**Mean nearest-neighbour distance of Al2AsP (R3m) as a function of biaxial strain in the (11-20) plane**

The aim is the biaxial strain in the (11-20) plane giving Al2AsP (R3m) a mean nearest-neighbour distance of 2.3928 Å, within 0.0006 Å, found by SevenNet-0+D3(BJ) calculations in SevenNet. The runs are restricted to 0, +0.5, +1 and +1.5 %.

The search starts at +1.5 %, with 2.3967 Å. With the current value too high, the search moves to +0.5 %, because stretching a crystal usually moves its atoms apart. This setting gives 2.3881 Å. A linear estimate places the target at about +1.05 %. The run at the nearest setting, +1 %, yields 2.3924 Å. As this lies within the tolerance, no further runs are needed. The search took three runs.